This part of the data set looks for a crystal among 12 films with (010) faces whose ionisation energy is 5.5 eV, to within 0.2 eV. Candidates are calculated one after the other with HSEsol in the unnamed code. The crystal structures used here had already been relaxed with PBEsol before these calculations were run. Earlier calculations give the band gap of each candidate, and these values are listed in the following table.

| candidate | crystal structure | film | band gap (eV) |
|---|---|---|---|
| Na2Ag3Cl5(010) | C2/m | 3.9 Å | 4.036 |
| VTlO3(010) | Pbcm | 21.9 Å | 3.838 |
| BaSrZn2S2O2(010) | Amm2 | 3.9 Å | 3.868 |
| HfTiO4(010) | Pc | 14.8 Å | 4.582 |
| ZrTiPb2O6(010) | Amm2 | 12.0 Å | 3.425 |
| In2Ag3BiO6(010) | C2/m | 15.3 Å | 2.510 |
| Sc3AlN4(010) | C2/m | 4.6 Å | 1.234 |
| NbAlO4(010) | Pnc2 | 4.6 Å | 5.538 |
| YScN2(010) | C2/m | 6.6 Å | 1.895 |
| TiPtSi(010) | Pnma | 3.8 Å | 0.210 |
| NaLi2Sc3N3Cl3(010) | Cm | 15.0 Å | 3.850 |
| GaIn2Sb2As(010) | Imm2 | 13.3 Å | 0.553 |

For films with (010) faces, earlier results show that the band gap and the ionisation energy mostly rise together, with a larger band gap usually meaning a higher ionisation energy. This pattern guided which candidates were tried.

Calculating Na2Ag3Cl5(010) first yields an ionisation energy of 6.6 eV. To bring the value down, the search turns to ZrTiPb2O6(010), which has a smaller band gap of 3.425 eV. Its result is 6.2 eV. According to a linear estimate based on the last two results, a band gap of about 2.356 eV should meet the target. Of the remaining candidates, In2Ag3BiO6(010) lies closest at 2.510 eV, and the calculation returns 5.6 eV. This crystal is therefore the one the search was looking for, found after three runs.